# Screening films that contain gallium for a target electron affinity

Task: find which of 13 films that contain gallium has an electron affinity of 4.088 eV, within 0.050 eV. Electron affinity calculated one candidate at a time with rSCAN in GPAW 26.7.0. Input structures: relaxed with PBEsol. From earlier calculations, band gap is already available for each candidate:

```
candidate,crystal structure,film,band gap (eV)
Ga4Sb2AsP(010),Cm,8.3 Å,1.05
GaAlP2(100),Pmn2_1,7.7 Å,2.17
Sc2GaInO6(10-10),P-3m1,11.7 Å,2.48
GaInCu2O4(10-10),P-3m1,10.9 Å,0.63
Ga2O3(0001),R-3c,6.7 Å,3.84
GaAs(10-10),wurtzite,10.4 Å,1.31
AlGa2AsP2(11-20),P3m1,3.9 Å,2.16
ScGa2InN4(010),–,"12 Å, Sc at the surface",1.29
AlGaInP3(11-20),P3m1,7.9 Å,1.61
GaInN2(010),–,"12 Å, In at the surface",0.84
Al2GaAsP2(010),Imm2,17.6 Å,1.26
GaInTeS(100),Pmn2_1,8.2 Å,0.63
GaP(110),zinc blende,15.4 Å,1.36
```

The choice of candidates relies on earlier results for films that contain gallium, in which a larger band gap has mostly come with a smaller electron affinity. Start with GaAs(10-10): 3.908 eV. To bring the result up, Ga4Sb2AsP(010) is calculated next, with a smaller band gap of 1.05 eV. It gives 4.054 eV. This crystal fits. No further candidates checked.